The question is at what strain along [001] under uniaxial stress the volume per atom of Rh (fcc) equals 13.41 Å³, give or take 0.01 Å³. Each run is a PBEsol calculation in the unnamed plane-wave code. Keep in mind that runs are restricted to -3, -2, -1 and 0 %.

The search begins at 0 %, with a result of 13.51 Å³. The value so far is too high. Since stretching a crystal usually gives it more volume, the next setting to try is -2 %. It gives 13.41 Å³. That is within the tolerance, so the search stops here.